Searching among crystals of three elements for a crystal with a given effective hole mass

Problem: which of 12 crystals of three elements has an effective hole mass of 0.34 mₑ, within 0.05 mₑ? I calculate the effective hole mass with PBE in FLEUR, one candidate at a time. I start from the minimum direct gaps found in earlier calculations, listed here for each candidate.

| candidate | minimum direct gap (eV) |
|---|---|
| SnPb3Te4 (P4/mmm) | 0.4 |
| Na3BrO (Pm-3m) | 1.9 |
| Zn2SeS (P3m1) | 1.4 |
| SnPbCl4 (R-3m) | 3.2 |
| NaSnP (P6_3mc) | 1.0 |
| ScInO3 (R3c) | 2.7 |
| RbAg3O2 (P-3m1) | 1.4 |
| AgBiO2 (R-3m) | 2.0 |
| YSc2N3 (Cmcm) | 0.5 |
| Sr2TeO (R-3m) | 1.1 |
| Mg3Zn2O5 (R-3m) | 2.3 |
| Li8S3O (Pm-3m) | 3.0 |

In earlier results for crystals of three elements, the effective hole mass is mostly larger when the minimum direct gap is larger. This tells me which candidate to try. For NaSnP, my first candidate, I obtain 0.45 mₑ. The result is above the target. Next I try YSc2N3, whose minimum direct gap is smaller (0.5 eV), and obtain 0.35 mₑ. With 0.35 mₑ, YSc2N3 is close enough to 0.34 mₑ. The search took two runs.